This search covers 8 crystals of two elements. It seeks a minimum direct gap of 1.75 eV (tolerance 0.09 eV) and calculates it with revTPSS in VASP for one candidate at a time. Before these calculations, each structure was relaxed with PBEsol. The mean atomic mass of each candidate is already known:

```
candidate           mean atomic mass (u)
CdTe (zinc blende)                120.00
Si9Sn (I-4m2)                      37.15
Ga2S3 (Cc)                         47.13
In2S3 (Cc)                         65.16
Al2S3 (Cc)                         30.03
TiO2 (rutile)                      26.62
SiC (wurtzite)                     20.05
Si3Ge (R3m)                        39.22
```

Guide for crystals of two elements, from earlier results: a higher mean atomic mass mostly comes with a smaller minimum direct gap. Calculated first, CdTe has a minimum direct gap of 1.00 eV. Too low. Next comes In2S3, with a lower mean atomic mass of 65.16 u, giving 1.80 eV. The match to 1.75 eV identifies this crystal as the one sought. Two runs were made in all.